Among 9 crystals of space group Imm2 that contain silicon, which one reaches a bulk modulus of 161.47 GPa within 3.00 GPa? PET-OMat-S calculations in UPET 0.3.1 test one candidate at a time.

The table gives the volume per atom of the candidates, known from earlier calculations.

\begin{tabular}{lr}
\hline
candidate & volume per atom (Å³) \\
\hline
CoPtRuSi6 & 14.535 \\
CoNiPtSi6 & 14.034 \\
MoSi2C3 & 11.321 \\
CoPdRuSi6 & 14.496 \\
Si2GeSnC2 & 15.407 \\
LaCeAl2Si2 & 22.202 \\
CoNiIrSi6 & 13.881 \\
Si3C & 15.145 \\
CoNiRuSi6 & 13.824 \\
\hline
\end{tabular}

For crystals of space group Imm2 that contain silicon, earlier results link a larger volume per atom to a lower bulk modulus in most cases. The choice of the next candidate follows this trend. The calculation for LaCeAl2Si2 comes first and yields 76.47 GPa. This is too low, so the next candidate has a smaller volume per atom: Si2GeSnC2, at 15.407 Å³. It gives 92.36 GPa. To raise the result, a crystal with a smaller volume per atom is taken: MoSi2C3 (11.321 Å³). Its result is 198.36 GPa. Drawing a straight line through the last two results gives a volume per atom of about 12.743 Å³. CoNiRuSi6, with 13.824 Å³, lies nearest and yields 163.21 GPa. Its result meets the target of 161.47 GPa within the tolerance, and the search among the crystals ends.